The task here is to find the biaxial strain in the (0001) plane at which K2NaCl3 (P-3m1) has a band gap of 8.090 eV, allowing 0.003 eV either way. The calculations use G0W0@LDA in ABINIT. For the structures themselves I relied on a prior relaxation with PBEsol. For this question, I am limited to -1.5, -0.75, 0, +0.75 and +1.5 %.

I begin at 0 %, which gives 8.042 eV.

This falls short of the target. To learn which way the value moves, I need a second run, and at −1.5 % I get 8.091 eV. That meets the tolerance, and the search is complete.